Among 10 crystals of space group P2/m, we search for one with a density of states near the Fermi level of 0.55 states/eV per atom within 0.02 states/eV per atom, calculating each candidate separately with r2SCAN in the unnamed plane-wave code. These values were computed on structures relaxed beforehand with PBEsol.

Already available for each candidate is its mean atomic mass, as listed here.

| candidate | mean atomic mass (u) |
|---|---|
| ErNbMo2 | 113 |
| Cr3RuAs4 | 70 |
| ReW3 | 184 |
| Co8PdRu | 68 |
| Nb2VRe | 106 |
| MnFe5 | 56 |
| CoCu | 61 |
| FeNiP4 | 40 |
| Cr3FeAs4 | 64 |
| CrMoTe2C2 | 71 |

Among crystals of space group P2/m, earlier results show that the density of states near the Fermi level is mostly higher where the mean atomic mass is higher. This rule guides the search.

The first candidate is ErNbMo2, whose density of states near the Fermi level comes out as 0.89 states/eV per atom.

Too high, then. Next is MnFe5, whose mean atomic mass of 56 u is lower, and it yields 0.55 states/eV per atom.

This is the crystal we were looking for, so the search ends.